Task: find which of 12 crystals that contain germanium had a c-axis phonon-limited resistivity at 300 K of 10 μΩ cm, within 2 μΩ cm. The c-axis phonon-limited resistivity at 300 K was calculated with PBEsol in the unnamed code, one candidate at a time.

Earlier calculations had given the Fermi velocity for every candidate. These values are listed below.

```
candidate          mean Fermi velocity (×10⁵ m/s)
VRuGe (P-6m2)                                4.01
WGe2 (I4/mmm)                                4.67
RuMoGe (P-6m2)                               5.24
ZrHfSiGe (P4/mmm)                            4.07
SrCdGe (P-6m2)                               4.18
TiMoGe2 (P4mm)                               5.11
TaRuGe (P-6m2)                               5.88
Cu3Ge (I4/mmm)                               8.47
Sc2GeTe (R-3m)                               5.87
WSiGe (I4mm)                                 5.03
MoGe2 (I4/mmm)                               4.01
Ru2SiGe (P4/mmm)                             8.61
```

Among crystals that contain germanium, a higher Fermi velocity had mostly gone with a lower c-axis phonon-limited resistivity at 300 K in earlier results. The search was steered by this.

Run 1 was on Sc2GeTe. The c-axis phonon-limited resistivity at 300 K came to 21 μΩ cm. Above target, so the search went to Cu3Ge, whose Fermi velocity of 8.47 ×10⁵ m/s is higher. Result: 10 μΩ cm. That matched the target of 10 μΩ cm within the tolerance, and the search among crystals stopped here.